Using PET-OMat-S+D3(BJ) in UPET, we calculate the mean nearest-neighbour distance of 12 crystals of two elements one by one until one comes within 0.040 Å of 2.651 Å.

Known mean atomic mass of the candidates:

| candidate | structure | mean atomic mass (u) |
|---|---|---|
| ZnTe | zinc blende | 96.49 |
| YP5 | P2_1/m | 40.63 |
| InSe | C2/m | 96.90 |
| SiO2 | rutile | 20.03 |
| TeO2 | Pmc2_1 | 53.20 |
| Bi2S3 | R-3m | 102.83 |
| BiI | C2/m | 167.94 |
| CaBr2 | Pnnm | 66.63 |
| PtF4 | Fdd2 | 54.21 |
| GaS | P6_3/mmc | 50.89 |
| AsF5 | I4/m | 28.32 |
| HfS2 | P6_3mc | 80.87 |

Among crystals of two elements, a higher mean atomic mass has mostly gone together with a larger mean nearest-neighbour distance in earlier results, which helps guide the choice here. We start with GaS, which gives 2.344 Å. Too low, so the next candidate should have a higher mean atomic mass. We take HfS2 (80.87 u) and get 2.537 Å. A linear estimate from the last two results points to a mean atomic mass of roughly 98.58 u. The closest remaining candidate is InSe, at 96.90 u, which gives 2.680 Å. The result falls inside the tolerance, so this crystal is the one we were after.